The biaxial strain in the (001) plane is varied until the calculated volume per atom of Hg4TeS3 (I-42m) comes within 0.020 Å³ of 27.728 Å³. All runs use PBEsol in VASP. Runs are restricted to the settings -1.2, 0, +1.2 and +2.4 %.

The initial run is made at 0 % and gives 27.575 Å³.

At this stage the result was too low. It is known that stretching a crystal usually gives it more volume. Accordingly, the search moved to +1.2 %, where the calculated value was 27.723 Å³.

This result lies within the tolerance, and the search ended.